In this exercise I search 12 crystals that contain mercury for a density of states near the Fermi level of 0.58 states/eV per atom, within 0.01 states/eV per atom, calculating one candidate at a time with r2SCAN in VASP 6.6.1. Earlier calculations give the mean nearest-neighbour distance for each candidate, as listed here.

```
candidate	mean nearest-neighbour distance (Å)
Hg4Te2SeS (P4/mmm)	2.93
Cu2HgPbS4 (I-42m)	2.37
SrCaHg2 (Heusler)	3.35
HgSe (rock salt)	2.87
CsHg4As3 (P4/mmm)	2.91
Eu2HgTe2Se (I4/mmm)	3.06
HgPt (P4/mmm)	2.89
NiHg2 (P4/mmm)	2.68
AgHgO (P4/mmm)	2.27
Cd3HgO4 (Pm-3m)	2.38
Hg3As2 (Pn-3m)	2.81
ZnHgSeS (P4/mmm)	2.71
```

Among crystals that contain mercury, earlier results show that a larger mean nearest-neighbour distance mostly comes with a higher density of states near the Fermi level. So I use the mean nearest-neighbour distance to decide which candidate to try.

I begin the search with Cu2HgPbS4 and obtain 0.23 states/eV per atom.

The result is below the target. I therefore choose NiHg2, with a larger mean nearest-neighbour distance of 2.68 Å, and get 0.53 states/eV per atom.

I draw a straight line through the last two points and read off a mean nearest-neighbour distance of about 2.73 Å. Among those left, ZnHgSeS (2.71 Å) is nearest, and I get 0.26 states/eV per atom.

Against the rule of thumb, ZnHgSeS takes me further from the target. The mean nearest-neighbour distance alone does not decide the result, and I go on. I need a higher value, so I go to a crystal with a larger mean nearest-neighbour distance. For CsHg4As3, with 2.91 Å, I get 0.27 states/eV per atom.

Since the value is too low, I move to SrCaHg2, whose mean nearest-neighbour distance is larger at 3.35 Å. The result is 0.58 states/eV per atom.

This is the crystal I was looking for, so the search ends after five runs.